Among 12 crystals that contain zirconium, which has a longitudinal speed of sound of 6.6 km/s, within 0.1 km/s? To find out, we calculated the longitudinal speed of sound of one candidate at a time with PET-OMAD-S in UPET. For each candidate, the volume per atom is already known from earlier calculations, as listed below.

| candidate | volume per atom (Å³) |
|---|---|
| ScZrBC2 (Cmcm) | 11.532 |
| ZrHfMo4N6 (P312) | 10.424 |
| ZrMoSi (Pnma) | 16.494 |
| ZrTi3C4 (Pm-3m) | 10.728 |
| Zr2Hf5C7 (C2/m) | 12.382 |
| Zr2Si4Ge3C3 (P3m1) | 17.409 |
| ZrTa2C3 (I4/mmm) | 11.437 |
| PbZrO3 (cubic perovskite) | 14.187 |
| ZrRu (CsCl type) | 16.841 |
| ScZrCo4Si4 (Cmmm) | 13.181 |
| Zr2HfN3 (Immm) | 11.641 |
| ZrTa3Al2C2 (P3m1) | 14.736 |

In earlier results for crystals that contain zirconium, the volume per atom and the longitudinal speed of sound mostly move in opposite directions, so that a larger volume per atom goes with a lower longitudinal speed of sound. We use this to pick candidates.

1. The first candidate is ZrTi3C4, whose longitudinal speed of sound comes out as 8.7 km/s.
2. This is above the target, so we turned to ZrMoSi, whose volume per atom of 16.494 Å³ is larger. Its result is 6.6 km/s.

That matches the target of 6.6 km/s, so this is the crystal sought, found after two runs.